## Selecting from crystals that contain oxygen for a required maximum zone-centre phonon frequency without LO shift

We look for a crystal with a maximum zone-centre phonon frequency without LO shift of 542.34 cm⁻¹, give or take 20.00 cm⁻¹, among 13 crystals that contain oxygen. Each candidate is calculated in turn with r2SCAN+rVV10 in VASP.

Earlier calculations provide the mean nearest-neighbour distance of every candidate, as summarized in the following table.

| candidate | structure | mean nearest-neighbour distance (Å) |
|---|---|---|
| MoO3 | P2_1/m | 1.76 |
| ZrTiPb2O6 | P4/mmm | 2.14 |
| CO2 | Cmce | 1.17 |
| ZrSnO4 | Cmmm | 2.07 |
| Ba2TiPbO6 | P4/mmm | 2.18 |
| CdPbO2 | P4mm | 2.25 |
| TiSnPb2O6 | P4/mmm | 2.13 |
| SnO | P4/nmm | 2.22 |
| AlClO | Pmmn | 2.00 |
| SnO2 | rutile | 2.05 |
| HfTiPb2O6 | P4/mmm | 2.14 |
| CdSn3O4 | P4mm | 2.20 |
| NbO2 | R-3m | 2.07 |

In crystals that contain oxygen, as earlier results show, the maximum zone-centre phonon frequency without LO shift mostly decreases as the mean nearest-neighbour distance becomes larger. This served as our guide in the search.

The search begins with SnO2. Its maximum zone-centre phonon frequency without LO shift is 773.62 cm⁻¹. To bring the value down, we take Ba2TiPbO6, which has a larger mean nearest-neighbour distance (2.18 Å). This gives 725.14 cm⁻¹. Too high, so we move to a larger mean nearest-neighbour distance. The candidate CdPbO2 has 2.25 Å and gives 491.82 cm⁻¹. A linear estimate from the last two results gives a mean nearest-neighbour distance of about 2.23 Å. The closest remaining candidate is SnO, at 2.22 Å. It gives 479.18 cm⁻¹. The result for SnO moved away from the target, against the rule of thumb, so the mean nearest-neighbour distance is not all that counts. We continue the search. To bring the value up, we take CdSn3O4, which has a smaller mean nearest-neighbour distance (2.20 Å). This gives 545.97 cm⁻¹. Since this crystal meets the target, we stop here.